Which strain along [100] under uniaxial stress gives WMo7N8 (P2/m) a volume per atom of 10.18 Å³, to within 0.01 Å³? This is determined by calculations with PBE in VASP 6.6.1. Runs are possible at 0, +1, +2 and +3 % only.

A first calculation at 0 % yields 10.12 Å³. The current value is too low. Since stretching a crystal usually gives it more volume, the next run uses +1 %, which gives 10.18 Å³. This is within the tolerance, and the search ends after two runs.